The task is to find the biaxial strain in the (001) plane at which the strain normal to the plane of HfNiGe (half-Heusler) reaches 1.71 %, within 0.20 %. This is determined by calculations with PBE in GPAW 26.7.0. Settings other than -2, -1, +1 and +2 % cannot be run.

The first run, at -1 %, gives 0.77 %. The current result is too low. Since a crystal that is stretched in a plane usually gets thinner across it, the next run uses -2 %, on the side this indicates. It gives 1.60 %. The result is within the tolerance, so no further runs are needed. Total: two runs.